Here is a search problem. Which of these 9 crystals of space group P-3m1 has a transverse speed of sound of 1.62 km/s to within 0.05 km/s? We answer it with the chgnet package at the CHGNet 0.3.0 level, one candidate after another. Earlier calculations give the volume per atom for each candidate, as listed here.

| candidate | volume per atom (Å³) |
|---|---|
| Sr2MnPbO6 | 15.317 |
| Rb2SnF6 | 18.522 |
| CsScMo2O8 | 21.240 |
| MgBe2N2 | 7.736 |
| Cs2SnF6 | 21.095 |
| Tl2SnF6 | 18.680 |
| Pb3Te2Se | 33.667 |
| K2SnF6 | 16.812 |
| Gd2O3 | 14.504 |

Earlier results for crystals of space group P-3m1 show that those with a larger volume per atom mostly have a lower transverse speed of sound. We use this to guide the choice.

First up is K2SnF6, with a result of 1.30 km/s. Since the result is too low, Sr2MnPbO6 comes next. Its volume per atom of 15.317 Å³ is smaller. The calculation gives 1.49 km/s. Being below the target, the result points to a smaller volume per atom. For Gd2O3 (volume per atom 14.504 Å³), the calculation gave 2.27 km/s. At this point the exercise has a clear outcome. Following the rule, the wanted crystal should have a volume per atom from 14.504 Å³ to 15.317 Å³, but no untried candidate lies in that interval. Of the crystals we did compute, Sr2MnPbO6 came nearest, with 1.49 km/s. In all, the search took three runs.